## Locating a desired minimum direct gap among crystals that contain lead

Among 9 crystals that contain lead, one with a minimum direct gap of 3.55 eV, within 0.10 eV, was sought by calculating candidates in sequence with VASP and HSE06. The crystal structures were relaxed beforehand with a different method, PBEsol. For all candidates the mean atomic mass is known beforehand, as shown here.

```
candidate	mean atomic mass (u)
Cd2PbTe3 (Imm2)	135.80
PbTiO3 (I4/m)	60.61
Zr2SnPb3O9 (Pm)	71.12
Pb3TeSeS (I4mm)	143.37
Pb4TeSe2S (P4mm)	143.30
Cs2PbCl6 (Fm-3m)	76.19
TiPbSeO2 (P4mm)	73.21
CaTi3Pb2O9 (P4mm)	49.47
GePbSeS (R3m)	97.72
```

In earlier results for crystals that contain lead, those with a higher mean atomic mass mostly had a smaller minimum direct gap. I relied on this when choosing the next candidate.

I began with Cd2PbTe3, which gave 2.16 eV.

The value was too low. GePbSeS has a lower mean atomic mass (97.72 u) and gave 0.48 eV.

Against expectation, GePbSeS moved the value away from the target, and the mean atomic mass is therefore not the whole story. With the result too low, a lower mean atomic mass was called for, and PbTiO3 (60.61 u) came next, giving 3.50 eV.

Its value matches the target of 3.55 eV within the tolerance, so this is the crystal I was looking for.